Which of 12 mercury-doped crystals has a substitution energy of 9.2 eV, within 0.4 eV? Each candidate is calculated in turn. The calculations use PBE in VASP.

Earlier calculations give the change in volume per atom of each candidate. The table lists them.

| candidate | crystal structure | defect | change in volume (%) |
|---|---|---|---|
| ScAlIn2N4 | P-42m | Hg-doped, cell of 32 atoms | 3.222 |
| AlP | zinc blende | Hg-doped, cell of 54 atoms | 0.766 |
| MgCd3 | P6_3/mmc | Hg-doped, cell of 24 atoms | 0.133 |
| GaInSbAs | R3m | Hg-doped, cell of 28 atoms | -0.160 |
| Al2O3 | C2/m | Hg-doped, cell of 30 atoms | 5.098 |
| AlBO3 | R-3c | Hg-doped, cell of 40 atoms | 5.795 |
| GaPt | P2_13 | Hg-doped, cell of 32 atoms | 1.678 |
| Mg3Au | P6_3/mmc | Hg-doped, cell of 32 atoms | 0.984 |
| LaIn5Ir | P4/mmm | Hg-doped, cell of 28 atoms | -0.180 |
| Ti3Ir | Pm-3n | Hg-doped, cell of 32 atoms | 1.392 |
| Mg2AgPd | Cmmm | Hg-doped, +1.2% biaxial strain in the (110) plane, cell of 32 atoms | 0.343 |
| AlGaIn2O6 | P-6m2 | Hg-doped, cell of 40 atoms | 3.377 |

Among mercury-doped crystals, a larger change in volume per atom mostly goes with a higher substitution energy. Earlier results show this. The choice of candidate follows from it.

1. The opening candidate is Hg-doped GaInSbAs, with a result of 1.0 eV.
2. That is too low. The next candidate has a larger change in volume per atom. It is Hg-doped Al2O3, with a change in volume per atom of 5.098 %. It gives 9.3 eV.

That is the crystal looked for. No further candidates are needed.